The question was at which share of Cl replaced by Br the formation energy of CsMgCl3 (R-3m) reaches -1.88 eV/atom, within 0.01 eV/atom. We answered it with SevenNet-0 calculations in SevenNet. The possible settings were 0, 11.1, 55.6, 77.8 and 100 %, and runs were restricted to these.

The search began at 11.1 %. The result was -2.00 eV/atom.

Because the value was too low and one run gave no direction, we made a second run at 0 %. It came out at -2.03 eV/atom.

A straight line through the last two runs reached the target at about 56 %. The nearest available setting was 55.6 %, which gave -1.88 eV/atom.

It lay within the tolerance, and the search stopped there.

For reference, all runs are given below in the order in which they were performed.

```
share replaced (%)  formation energy (eV/atom)
11.1                                     -2.00
0                                        -2.03
55.6                                     -1.88
```